Setting the volume per atom of IrMoSiGe (Pmm2) through the choice of pressure

We look for the pressure that brings the volume per atom of IrMoSiGe (Pmm2) to 13.479 Å³, to within 0.020 Å³, with PET-OMAD-S calculations run in UPET 0.3.1. No setting other than 0, 3, 6 and 9 GPa can be run.

We start at 0 GPa and obtain 13.834 Å³. The value so far is too high. Since pressure lowers the volume per atom, the next setting is 3 GPa, which gives 13.656 Å³. A straight line through the last two runs reaches the target near 6.0 GPa. The nearest available setting is 6 GPa, which gives 13.490 Å³. That meets the target 13.479 Å³ within the tolerance. Search complete after three runs.